The question was at which biaxial strain in the (100) plane the volume per atom of YSi (Cmcm) reached 21.32 Å³, within 0.07 Å³. It was answered with PBE calculations in VASP. Runs were available for -2.4, -1.2, 0, +1.2 and +2.4 %, and only for these.

Starting at 0 %, the calculation returned 21.67 Å³. It is known that stretching a crystal usually gives it more volume. With the value too high, −1.2 % was chosen next and gave 21.32 Å³. This lay close enough to 21.32 Å³, and the search was ended after two runs.